My aim is a crystal among 11 films that contain titanium with a density of states near the Fermi level of 1.4 states/eV per atom, give or take 0.1 states/eV per atom. I run PBEsol calculations in VASP 6.6.1 for one candidate after another.

The table below gives the mean nearest-neighbour distance of each candidate, as known from earlier calculations.

<table>
<tr><th>candidate</th><th>crystal structure</th><th>film</th><th>mean nearest-neighbour distance (Å)</th></tr>
<tr><td>TiAlW(001)</td><td>Fmm2</td><td>20.9 Å</td><td>2.66</td></tr>
<tr><td>TiB(001)</td><td>Pnma</td><td>6.8 Å</td><td>2.00</td></tr>
<tr><td>TiW(010)</td><td>Cmmm</td><td>11.3 Å</td><td>2.68</td></tr>
<tr><td>TiAl4W(010)</td><td>Amm2</td><td>3.8 Å</td><td>2.65</td></tr>
<tr><td>TiSi2(100)</td><td>Fddd</td><td>4.8 Å</td><td>2.45</td></tr>
<tr><td>Hf3Ti2Si10(001)</td><td>–</td><td>9 Å, Ti at the surface</td><td>2.49</td></tr>
<tr><td>Ti2SiGe3(100)</td><td>C2</td><td>6.4 Å</td><td>2.56</td></tr>
<tr><td>Ti2Cu(001)</td><td>I4/mmm</td><td>15.9 Å</td><td>2.66</td></tr>
<tr><td>ZrTiSi4(110)</td><td>C2/m</td><td>7.0 Å</td><td>2.47</td></tr>
<tr><td>TiAl5AgW2(010)</td><td>Fmm2</td><td>20.2 Å</td><td>2.62</td></tr>
<tr><td>TiC(001)</td><td>rock salt</td><td>12.9 Å</td><td>2.11</td></tr>
</table>

Among films that contain titanium, earlier results show that a larger mean nearest-neighbour distance mostly goes with a higher density of states near the Fermi level. I let this guide which candidate to try.

1. The first candidate is TiC(001), with a density of states near the Fermi level of 0.1 states/eV per atom.
2. The value is too low. So the next pick is TiW(010), whose mean nearest-neighbour distance is larger, at 2.68 Å. It gives 1.4 states/eV per atom.

This crystal meets the target of 1.4 states/eV per atom, and I stopped the search here.